For Mn3Ir (P6_3/mmc), the biaxial strain in the (10-10) plane giving a volume per atom of 11.35 Å³, to within 0.02 Å³, was sought through a series of calculations with PET-OMAD-S in UPET 0.3.1. Only the settings 0, +0.8, +1.6 and +2.4 % were open to calculation.

A first calculation at 0 % yielded 11.25 Å³.

It was known that stretching a crystal usually gives it more volume. As the value was too low, +0.8 % was chosen next, and it gave 11.36 Å³. This was within the tolerance, and the search ended.